## Finding the pressure that gives H5SeC9ClO (P-1) a chosen lattice parameter b

The question is which pressure brings the lattice parameter b of H5SeC9ClO (P-1) to 8.433 Å within 0.020 Å. It is answered by runs with r2SCAN+D3(BJ) in the unnamed plane-wave code. Results can be obtained at 0, 1, 2 and 4 GPa only.

A first calculation at 0 GPa yields 8.812 Å. So far the value is too high. It is known that pressure usually shortens the lattice parameters. This points to 2 GPa as the next setting. The result is 8.560 Å. The last step went the right way, but not far enough. The next run goes further, to 4 GPa. It gives 8.425 Å. With 8.425 Å at 4 GPa, the target of 8.433 Å is met. For exactly 8.433 Å, interpolation between the runs gives about 3.88 GPa.